Finding the strain along [100] under uniaxial stress that gives ScNbO4 (Cmmm) the wanted mean nearest-neighbour distance

I wanted to find the strain along [100] under uniaxial stress at which ScNbO4 (Cmmm) had a mean nearest-neighbour distance of 2.003 Å, to within 0.001 Å, and ran PBE calculations in the unnamed code to find it. Only the settings -0.75, 0, +0.75 and +1.5 % were available for runs, so I could not check anything in between.

The starting point was 0 %, and the run there gave 2.008 Å. Since stretching a crystal usually moves its atoms apart and the current value was too high, the next run went to -0.75 %. That run gave 2.003 Å. With that run inside the tolerance, the search was complete after two runs.